We searched 10 crystals of space group C222 for one with a Young's modulus of 64.0 GPa, to within 9.0 GPa. Candidates were calculated one after the other with PBEsol in the unnamed code.

The table below gives the formation energy for each candidate, as obtained in earlier calculations.

\begin{tabular}{lr}
\hline
candidate & formation energy (eV/atom) \\
\hline
ZnCd3As8 & -0.045 \\
Al2Ga4P3N3 & -0.501 \\
AlGa2In3As6 & -0.258 \\
AlGaInP3 & -0.382 \\
Ti2TaSi4Ge2 & -0.568 \\
Ta2NbSi2Ge4 & -0.430 \\
TaW2Ge6 & -0.071 \\
V2Zn3Al3 & -0.082 \\
Ti2VGe6 & -0.437 \\
CoAuSn8 & -0.130 \\
\hline
\end{tabular}

For crystals of space group C222, earlier results indicate that the Young's modulus is mostly lower where the formation energy is higher. The choice of candidates follows this trend.

1. A first calculation for Ti2VGe6 gives 252.0 GPa.
2. Too high a value calls for a higher formation energy. The next candidate is TaW2Ge6, at −0.071 eV/atom, and it gives 287.4 GPa.
3. The result for TaW2Ge6 moved away from the target, against the rule of thumb, so the formation energy is not all that matters here. The search continues nonetheless. Since the result is too high, we moved to a higher formation energy and calculated ZnCd3As8 (−0.045 eV/atom), obtaining 57.8 GPa.

This crystal therefore meets the requirement, and no further candidates need to be calculated.